Calculations with PBEsol in Quantum ESPRESSO are used to find the strain along [1-100] under uniaxial stress at which the volume per atom of Na6S5O (P3) comes to 21.67 Å³, within 0.01 Å³. The available runs cover -1, 0, +1 and +2 % and nothing in between.

Starting from 0 %, the calculation gives 21.48 Å³. It is known that stretching a crystal usually gives it more volume. With the current value too low, the search moves to +2 % and obtains 21.68 Å³. This lies close enough to the target to end the search. Between the runs, interpolation puts the exact value of 21.67 Å³ at about +1.90 %.